Searching crystals of 5 elements for a wanted mean nearest-neighbour distance

The question was which of 15 crystals of 5 elements had a mean nearest-neighbour distance of 2.349 Å, within 0.040 Å. We calculated the mean nearest-neighbour distance one candidate at a time, with PET-OMat-S in UPET.

The mean atomic mass was already known for every candidate. It is listed below.

```
candidate                mean atomic mass (u)
TiPdPt2Si3Ge (Pm)                       87.67
ZnCuAgSiTe4 (I-4)                       96.91
CdAg2SnTe3S (P1)                       107.71
Ca2Mg2As2IBr (Pmm2)                     60.68
ScNi6TeC2S (Pm)                         52.80
ZrHfAlAsTe2 (P-4m2)                    104.47
MnFeCo2Ni2Pt2 (P4mm)                    92.02
TiTa2Nb2WN6 (P-6)                       71.96
Mn2Fe2Co10NiPd (I4/mmm)                 61.00
Mg2CdPI2Cl (P4/mmm)                     68.75
MgZn3Ge2Sn2N8 (P1)                      44.70
NaLiMg2Pd2H6 (P-3m1)                    24.79
K3CrAgSeO8 (P3m1)                       34.58
Zr3VRuMoSi3 (Pm)                        67.32
AlGaIn2Sb3As (Cm)                       95.82
```

Among crystals of 5 elements, a higher mean atomic mass had mostly gone with a larger mean nearest-neighbour distance in earlier results. We used this to choose.

We started with ZnCuAgSiTe4. It gave 2.624 Å. The result was above the target. We chose TiTa2Nb2WN6, whose mean atomic mass was lower at 71.96 u. It gave 2.074 Å. A linear estimate placed the target at a mean atomic mass of about 84.44 u. Among the remaining crystals, TiPdPt2Si3Ge was closest at 87.67 u. It came out at 2.483 Å. The search ended without a match. The results so far and the search rule put the wanted mean atomic mass between 71.96 u and 87.67 u. No untried candidate lay in that range. The closest result was that of TiPdPt2Si3Ge, at 2.483 Å.